**A target band gap among crystals that contain indium**

Here we have 10 crystals that contain indium, and we want the one whose band gap is 3.917 eV, give or take 0.060 eV. The band gap of each candidate gets calculated with r2SCAN in VASP 6.6.1, one after the other. For the structures, we used ones already relaxed with PBEsol, a separate method from the one used here.

Here is the mean atomic mass of each candidate, which is already known:

| candidate | mean atomic mass (u) |
|---|---|
| AlGa3In2N6 (Cm) | 45.8 |
| InAlSb2 (R3m) | 96.3 |
| InAu2Bi (P-6m2) | 179.4 |
| GaIn2Cu3Se3S3 (P31m) | 68.6 |
| ZnIn2Pd (Pmm2) | 100.4 |
| In3Cu (C2/m) | 102.0 |
| AlGaIn3P5 (Imm2) | 59.6 |
| Al4In2As3P3 (P3m1) | 54.6 |
| InCuO2 (I-42d) | 52.6 |
| ScAl4Ga2InO12 (P1) | 30.0 |

Going by earlier results for crystals that contain indium, those whose mean atomic mass is higher mostly have a band gap that is smaller. That steers the next pick. The search opens with AlGa3In2N6, with a band gap of 1.014 eV. The result lies below the target. The next candidate therefore has a lower mean atomic mass, namely ScAl4Ga2InO12 at 30.0 u, and gives 3.925 eV. That matches 3.917 eV, so the search ends here after two runs.